The goal is to find which of 9 crystals that contain copper has a mean nearest-neighbour distance of 2.5396 Å, within 0.0200 Å. The mean nearest-neighbour distance is calculated with PET-MAD-S 1.6 in UPET 0.3.1, one candidate at a time. The table below shows the known mean atomic mass of each candidate.

| candidate | mean atomic mass (u) |
|---|---|
| Cd2Cu2N (P4/mmm) | 73.18 |
| GaCuTeSe (P3m1) | 84.96 |
| In5CuSe8 (P-42m) | 90.67 |
| Cu2HgPbS4 (I-42m) | 82.89 |
| BaCaCu2Si2 (Pmm2) | 60.11 |
| MgCu3Se2S2 (P3m1) | 54.63 |
| Cu2AgSn3 (R-3c) | 98.52 |
| RbGaCuN2 (P-4m2) | 49.35 |
| Hf3CuN4 (Pm-3m) | 81.88 |

Among crystals that contain copper, a higher mean atomic mass mostly goes with a larger mean nearest-neighbour distance. This is known from earlier results. It helps us choose the next candidate.

For the first run, I chose Cu2AgSn3. Its calculated mean nearest-neighbour distance is 2.6188 Å. Since the value is too high, the search moves to a lower mean atomic mass. The next candidate is In5CuSe8, with 90.67 u. It gives 2.5383 Å. The target of 2.5396 Å is met within the tolerance. The search over crystals took two runs.